Looking for the biaxial strain in the (001) plane that gives Na2CO3 (C2/m) the wanted band gap

Goal for Na2CO3 (C2/m): find the biaxial strain in the (001) plane at which its band gap reaches 6.022 eV, within 0.006 eV. We calculate this with HSE06@PBE in GPAW. The structures used here were relaxed with r2SCAN first. The available settings are limited to -1.5, 0, +1.5 and +3 %, and the answer must be sought among these.

We started at 0 % and got 5.995 eV. Too low so far. To see which direction helps, a second run at +3 %: 5.898 eV. From a straight line through the two latest results, the target should be near -0.8 %. At -1.5 %, the closest option, the result is 6.021 eV. That is within the tolerance, so the search stops here after three runs.